**The lattice parameter c of Ca3SiO (Imma) as a function of share of O replaced by S**

I now ask what share of O replaced by S brings the lattice parameter c of Ca3SiO (Imma) to 6.6827 Å, allowing a tolerance of 0.0070 Å. To find out, I carried out a series of PBEsol calculations in the unnamed code. Calculations are available only at the following settings: 0, 8.33, 12.5 and 25 %.

I started the search at 25 %, where the value comes out as 6.7394 Å. I began at one end of the range of settings, and the result there was too high. All remaining candidates lie on the opposite side, so the second run uses 12.5 %. It gives 6.7197 Å. Since the last change brought the value closer but not close enough, I went further, to 0 %, where the result is 6.6030 Å. A linear estimate from the last two results places the target near 8.5 %. I therefore ran at 8.33 %, the closest setting available, which gives 6.6805 Å. This meets the target of 6.6827 Å within the tolerance, which concludes the search.